The question is which of 13 crystals that contain copper has an effective electron mass of 1.12 mₑ, to within 0.04 mₑ. To answer it, we calculate the effective electron mass candidate by candidate, using r2SCAN in the unnamed code.

Before we start, it helps to look at the minimum direct gap of each candidate. These values come from earlier calculations:

```
candidate     structure  minimum direct gap (eV)
Rb2CuAuO2          C2/m                      1.3
CdCu2SiSe2S2       Fmm2                      1.1
ZrZnCu2Se4          I-4                      1.4
CuAsS2             Pnma                      0.4
Li2CuPS4            I-4                      2.4
CsCuMoS4          F-43m                      1.7
InCuO2             R-3m                      1.2
AlCuC2O6            R-3                      1.8
LiTaCu2Se4        P-42m                      2.1
ThNaCuS3           Cmcm                      2.2
Na3CuI4           P-43m                      2.6
ZnAlCuSe3            Cm                      1.1
InCu2BSe4           I-4                      1.0
```

We can use a trend seen in earlier results for crystals that contain copper. Those with a larger minimum direct gap mostly have a larger effective electron mass, which tells us where to look.

First we calculate LiTaCu2Se4 and get an effective electron mass of 0.97 mₑ.

That is too low, so next we try a crystal with a larger minimum direct gap: Li2CuPS4, whose minimum direct gap is 2.4 eV. It gives 1.26 mₑ.

With a straight line through the last two results, the target should be at a minimum direct gap of about 2.3 eV. Nearest to that among the rest is ThNaCuS3, at 2.2 eV, which gives 1.14 mₑ.

This crystal matches the target of 1.12 mₑ, so we are done after three runs.